Worked exercise: using PET-OMat-S in UPET, determine the pressure for which the lattice parameter c of TiVGe2 (Pmmm) equals 4.5725 Å to within 0.0060 Å. The calculations can be carried out only at the following settings: 0, 1.5, 3, 4.5 and 6 GPa.

The first run, at 3 GPa, gives 4.5399 Å.

As the current value is too low and pressure usually shortens the lattice parameters, the search moves to 1.5 GPa. This gives 4.5715 Å. We are within the tolerance, so the search is complete.